We seek, among 10 crystals of two elements, a crystal whose bulk modulus is 20 GPa, to within 3 GPa. Candidates are calculated one after another with PBE+D4 in VASP.

Previous calculations supply the mean nearest-neighbour distance for all candidates. They are listed below.

| candidate | structure | mean nearest-neighbour distance (Å) |
|---|---|---|
| AlAs | wurtzite | 2.45 |
| AlP | zinc blende | 2.36 |
| GaAs | rock salt | 2.65 |
| CsI | rock salt | 3.86 |
| CdO | zinc blende | 2.21 |
| MgBr2 | CdI2 type | 2.67 |
| GaAs | wurtzite | 2.45 |
| CdO | P4_2/mnm | 2.18 |
| MgI2 | CdI2 type | 2.91 |
| InP | zinc blende | 2.55 |

Among crystals of two elements, a larger mean nearest-neighbour distance has in earlier results mostly gone together with a lower bulk modulus. The search draws on this tendency.

1. For CsI, the first candidate, the calculation yields 10 GPa.
2. Since the value is too low, the next candidate should have a smaller mean nearest-neighbour distance. For MgI2 (2.91 Å), the result is 18 GPa.

The result falls within the tolerance around the target. This crystal is therefore the one looked for, found after two runs.